Minimum direct gap of Ta2Cd2O7 (Fd-3m) as a function of strain along [110] under uniaxial stress

The question addressed is at which strain along [110] under uniaxial stress the minimum direct gap of Ta2Cd2O7 (Fd-3m) comes to 4.011 eV, within 0.007 eV. It is answered with HSE06@PBE calculations in GPAW. Before these calculations, the structures were relaxed with PBEsol. Calculations can be carried out at 0, +1, +2 and +3 % and at no other settings.

At 0 %, a value of 4.108 eV is obtained in the first run.

+1 % was chosen next and gave 4.062 eV. It was selected because the first run, made at an extreme setting, gave a value that was too high, which leaves only the settings on one side.

By linear estimate, the target should be reached at about +2.1 %. The next run is therefore made at +2 %, which gives 4.014 eV.

This lies within the tolerance of the target, and the search is stopped here.